# Worked example: a target ionisation energy among sheets that contain cadmium

Find, among 9 sheets that contain cadmium, one with an ionisation energy of 7.25 eV within 0.04 eV. Each candidate is calculated in turn with LDA in VASP. Start from band gap, known for each candidate from earlier calculations.

\begin{tabular}{lrr}
\hline
candidate & form & band gap (eV) \\
\hline
Cd2I3Cl & single layer & 2.095 \\
ZnCd3I8 & single layer & 2.156 \\
CdSe & single layer & 0.275 \\
Cd2Br3Cl & single layer & 3.311 \\
CdBr2 & parallel, Br over a deeper Br & 2.965 \\
ZnCd3Br8 & single layer & 3.320 \\
Cd2I2BrCl & single layer & 2.332 \\
CdCl2 & parallel, Cl over Cl & 3.733 \\
CdI2 & single layer & 2.326 \\
\hline
\end{tabular}

Guide: in earlier results for sheets that contain cadmium, the ionisation energy is mostly higher where the band gap is larger.

Candidate 1 is Cd2I3Cl, which gives 6.35 eV. The result is below the target, so we move to a larger band gap and take Cd2Br3Cl, at 3.311 eV. Result: 7.31 eV. Since the value is too high, CdBr2 follows, its band gap being smaller at 2.965 eV. It yields 7.24 eV. Its value matches 7.25 eV within the tolerance, so this is the crystal looked for.